The aim is to find the strain along [001] under uniaxial stress at which TiAl3 (I4/mmm) has a Fermi velocity of 4.846 ×10⁵ m/s (tolerance 0.020 ×10⁵ m/s). Calculations were run with PBE in FLEUR. Structures were taken as relaxed with PBEsol prior to the calculations reported here. The available settings are limited to -0.8, 0, +0.8 and +1.6 %.

The search begins at 0 %, which yields 4.651 ×10⁵ m/s. The result is under the target, but one run alone gives no direction. At −0.8 %, the value is 4.540 ×10⁵ m/s. A straight line through the last two runs reaches the target at about +1.41 %. The nearest available setting is +1.6 %, which gives 4.858 ×10⁵ m/s. That lies close enough to 4.846 ×10⁵ m/s, and the search stops after three runs.